Using PBE in VASP, we look through 11 cobalt-doped crystals that contain iron one by one for a change in volume per atom of -0.15 %, within 0.03 %.

The table below lists the distance to the site's neighbours for each candidate, taken from earlier calculations.

| candidate | crystal structure | defect | mean distance to neighbours (Å) |
|---|---|---|---|
| InFeO3 | R32 | Co-doped, cell of 40 atoms | 2.0650 |
| LaFe2BiO6 | R3 | Co-doped, cell of 30 atoms | 2.0473 |
| FeNiSi4 | R-3m | Co-doped, cell of 24 atoms | 2.3200 |
| LaFeSi | P4/nmm | Co-doped, cell of 24 atoms | 2.3394 |
| FeS2 | Pa-3 | Co-doped, cell of 24 atoms | 2.2758 |
| Fe | I4/mmm | Co-doped, cell of 32 atoms | 2.4795 |
| BaAl9Fe2 | P6/mmm | Co-doped, cell of 24 atoms | 2.4740 |
| FePd | R-3m | Co-doped, cell of 32 atoms | 2.6852 |
| ZnFe2O4 | I4_1/amd | Co-doped, cell of 28 atoms | 1.9488 |
| BaHfFe2O6 | R3 | Co-doped, cell of 30 atoms | 2.1016 |
| FeNiB2 | Amm2 | Co-doped, cell of 24 atoms | 2.1125 |

For cobalt-doped crystals that contain iron, previous results suggest that the change in volume per atom is usually larger when the distance to the site's neighbours is larger. This steers the search. The search begins with Co-doped LaFe2BiO6, giving -0.79 %. The value falls short of the target, which points to a larger distance to the site's neighbours. The next candidate is Co-doped LaFeSi, with 2.3394 Å, giving -0.08 %. From a straight line through the last two results, the distance to the site's neighbours we want is about 2.3106 Å. The nearest remaining candidate is Co-doped FeNiSi4 (2.3200 Å), giving -0.17 %. This is the crystal in question, found after three runs.